Dependence of the mean nearest-neighbour distance of BN (P6_3/mmc) on the strain along [1-100] under uniaxial stress

For BN (P6_3/mmc), the strain along [1-100] under uniaxial stress is varied until the calculated mean nearest-neighbour distance equals 1.4564 Å within 0.0005 Å. All runs use rev-vdW-DF2 in VASP. Calculations are available only at the settings 0, +1.2, +2.4 and +3.6 %.

A first calculation at 0 % gives a value of 1.4491 Å. It is established that stretching a crystal usually moves its atoms apart. Since the value so far is too low, the search moved to +1.2 %, where the calculation gave 1.4527 Å. A linear estimate from the last two results places the target near +2.4 %. The closest setting that can be used is +2.4 %, and it yields 1.4562 Å. This meets the target of 1.4564 Å within the tolerance, and the search concludes after three runs.